**Searching crystals that contain carbon for a given Fermi velocity**

Among 11 crystals that contain carbon, we seek a Fermi velocity of 5.67 ×10⁵ m/s, within 0.10 ×10⁵ m/s. Each trial is one RPBE calculation in SIESTA. Before these calculations, the crystal structures were relaxed with PBE.

Each candidate's mean atomic mass is available from the start:

| candidate | structure | mean atomic mass (u) |
|---|---|---|
| TaVC2 | R-3m | 64 |
| V2CN | P4/mmm | 32 |
| TiMoC | P3m1 | 52 |
| V2BC | P4/mmm | 31 |
| TaWC2 | R-3m | 97 |
| Nb2SiC | R-3m | 56 |
| In2TeC | R-3m | 92 |
| V2PC | P4/mmm | 36 |
| ScVC2 | R-3m | 30 |
| TaMoC2 | R-3m | 75 |
| SiC | rock salt | 20 |

For crystals that contain carbon, earlier results show that those with a higher mean atomic mass mostly have a higher Fermi velocity, so the choice follows mean atomic mass. First, V2PC. Its Fermi velocity comes out as 4.04 ×10⁵ m/s. This is too low, so a crystal with a higher mean atomic mass comes next: TaVC2, with a mean atomic mass of 64 u. It gives 4.86 ×10⁵ m/s. By a straight line through the last two points, the target needs a mean atomic mass near 92 u. In2TeC, with 92 u, is closest among the rest and yields 8.03 ×10⁵ m/s. Linear estimate from the last two results: a mean atomic mass of about 71 u. The closest remaining candidate is TaMoC2, at 75 u. It gives 5.62 ×10⁵ m/s. This is the crystal sought, found after four runs.